Search log for GaIn2Sb2As (P3m1): which pressure gives a mean nearest-neighbour distance of 2.6235 Å, with a tolerance of 0.0050 Å? Each point is an RPBE calculation in the unnamed plane-wave code. Runs can be done at 0, 1.5, 3, 4.5 and 6 GPa only.

Starting point 0 GPa yields 2.7261 Å. Because pressure usually brings the atoms closer together, a value that is too high means stepping toward 1.5 GPa. Result: 2.6938 Å. A straight line through the last two runs reaches the target near 4.8 GPa. The nearest available setting is 4.5 GPa, which gives 2.6423 Å. Fitting a straight line to the last pair of runs points to about 5.6 GPa. At 6 GPa, the nearest setting on offer, the result is 2.6209 Å. This meets the tolerance. Search finished.